## Tuning the volume per atom of Li2AuSn (F-43m) by pressure

To find the pressure that brings the volume per atom of Li2AuSn (F-43m) to 15.7 Å³ (within 0.1 Å³), a series of PET-OMAD-S calculations was run in UPET. Runs are available only at 0, 4, 8 and 16 GPa.

At 16 GPa, the starting point, the result is 14.1 Å³.

Current result: too low. It is known that pressure lowers the volume per atom. That points to 4 GPa, which gives 15.7 Å³.

That is within tolerance of the target, so the search stops here.